This report covers a search among 12 crystals that contain zirconium for a formation energy of −1.02 eV/atom within 0.08 eV/atom. Each candidate is calculated separately with PBEsol in Quantum ESPRESSO 7.5.

Table of mean nearest-neighbour distances for all candidates, taken from earlier calculations:

```
candidate           mean nearest-neighbour distance (Å)
Zr2SiGeO8 (Pm)                                     1.90
ZrSi (Pnma)                                        2.59
Zr2Cu (I4/mmm)                                     2.82
ZrRh3 (Cu3Au type)                                 2.76
Zr3HfNbN5 (Imm2)                                   2.24
ZrTa2Nb2MoN6 (P-6)                                 2.07
ZrTiPb2O6 (Pmm2)                                   2.03
Ba2ZrTiSe6 (P-3m1)                                 2.76
Zr3HfO8 (Cmmm)                                     2.09
ZrHfN2 (P-6m2)                                     2.26
Zr2TaC3 (P-3m1)                                    2.27
ZrTiPb2O6 (I4mm)                                   2.05
```

Among crystals that contain zirconium, a larger mean nearest-neighbour distance has mostly gone with a higher formation energy in earlier results, and the search uses this to choose the next candidate. Zr2SiGeO8 is calculated first and gives −2.76 eV/atom. This is too low, so a crystal with a larger mean nearest-neighbour distance is next: ZrSi, with 2.59 Å. It gives −1.03 eV/atom. That matches the target of −1.02 eV/atom, so this crystal is the one sought. The search is complete after two runs.